The question is at which share of Se replaced by S the volume per atom of P2Se3 (C2/m) reaches 20.602 Å³, within 0.100 Å³. I answered it with PBE+D3(BJ) calculations in VASP. Calculations can only be done at 0, 16.7, 66.7, 83.3 and 100 %.

The first run, at 83.3 %, gives 19.105 Å³.

That is too low, and one run does not show which way to go, so the second run is at 66.7 %. It gives 19.401 Å³.

The last step helped but did not go far enough. At 16.7 %, further in the same direction, the result is 20.613 Å³.

This is close enough to 20.602 Å³, and the search ends after three runs.

The runs, interpolated, place exactly 20.602 Å³ at around 17.2 %.